**In search of the right share of Gd replaced by In: the formation energy of GdScO3 (P-3m1)**

The aim here is to find the share of Gd replaced by In at which GdScO3 (P-3m1) attains a formation energy of -2.927 eV/atom, to within 0.050 eV/atom. The answer comes from calculations with MACE-MPA-0, run in MACE. Within this study, a crystal can be computed at 0, 25, 50, 75 and 100 % only.

The search begins at 0 %, where the result is -3.526 eV/atom. Since the first run already used an extreme setting and its result came out too low, there was no choice about the direction of the next step. That step was 25 %, with a result of -3.280 eV/atom. A linear estimate from the two most recent results points to roughly 61 %. The closest setting that can be used is 50 %, and it yields -3.037 eV/atom. The last step went the right way but not far enough, so the next run is at 75 %, further on. It gives -2.791 eV/atom. The target of -2.927 eV/atom lies between the results for 50 % and 75 %, two settings that sit next to each other, and both fall outside the tolerance. The better of them is 50 %, with -3.037 eV/atom. Were a setting between them available, linear interpolation indicates it would lie near 61 %.